### Which of the films that contain fluorine reaches the wanted ionisation energy

Which of 14 films that contain fluorine has an ionisation energy of 6.98 eV, within 0.20 eV? The candidates were calculated one at a time with PBEsol in VASP to answer this.

The following table gathers the band gap of the candidates, taken from earlier calculations.

| candidate | crystal structure | film | band gap (eV) |
|---|---|---|---|
| Cs2NiF6(110) | Fm-3m | 9.4 Å | 1.39 |
| SrZnAsF(100) | P4/nmm | 8.1 Å | 1.07 |
| Li3Al3Br2F10(110) | – | 9 Å, Br at the surface | 4.56 |
| InF3(11-20) | R-3c | 10.8 Å | 2.92 |
| Si4F(111) | – | 13 Å, H-capped, F at the surface | 0.69 |
| K3Ca3Se2C3O7F3(11-20) | – | 8 Å, Se at the surface | 2.87 |
| LiAlF4(110) | P-43m | 5.9 Å | 6.86 |
| PbF2(001) | P2_12_12_1 | 8.0 Å | 4.49 |
| LiAgF2(11-20) | P6_3/mmc | 7.3 Å | 1.72 |
| BaZnF4(010) | Cmc2_1 | 21.8 Å | 4.57 |
| SnF2(001) | P4_12_12 | 12.4 Å | 3.46 |
| RbAsF6(11-20) | R-3 | 7.6 Å | 5.39 |
| Mg2Zn3F10(001) | – | 8 Å, Mg at the surface | 4.09 |
| Cs2IF(100) | P4/mbm | 4.4 Å | 2.65 |

Among films that contain fluorine, a larger band gap has mostly gone along with a higher ionisation energy in earlier results, which served as a guide in this search.

For Cs2IF(100), the first candidate, the calculated ionisation energy is 3.61 eV. Being too low, the result leads to RbAsF6(11-20), a candidate with a larger band gap of 5.39 eV. Its calculation gives 9.47 eV. Drawing a straight line through the last two points gives a band gap of roughly 4.23 eV for the target, and the nearest remaining candidate, Mg2Zn3F10(001) (4.09 eV), yields 7.05 eV. This is the crystal the search was looking for, so no further candidates were examined.